This section finds, by PBE calculations in GPAW 26.7.0, the thickness of a film with (010) faces at which the mean nearest-neighbour distance of ZrTiPb2O6 (Amm2) comes within 0.0010 Å of 2.0289 Å. Calculations are available only at 4, 8, 12 and 16.1 Å.

The first run, at 8 Å, gives 2.0218 Å.

Too low, and with a single point the direction is undetermined. A second run at 4 Å yields 1.9829 Å.

The value moved away from the target. A run at 12 Å, on the opposite side, gives 2.0264 Å.

Right direction, insufficient step. Continuing to 16.1 Å gives 2.0293 Å.

At 16.1 Å, with 2.0293 Å, the target of 2.0289 Å is met after four runs.